The aim was to find the biaxial strain in the (001) plane that brings the band gap of ZnTe (zinc blende) to 2.11 eV, within a tolerance of 0.02 eV, on the basis of G0W0@PBE calculations carried out in VASP 6.6.1. Prior to these calculations, all structures were relaxed with PBEsol. Runs can be carried out only at -1.5, 0, +1.5 and +3 %, with no intermediate settings.

At -1.5 %, the initial run returns 2.30 eV. With the first run placed at one end of the range of settings and its result too high, all remaining candidates lie on a single side. Among them, 0 % comes next, and it gives 2.28 eV.

Moving in the same direction to +1.5 %, since the last step had not gone far enough, we find 2.12 eV. With this result inside the tolerance, the search stops, having taken three runs in total.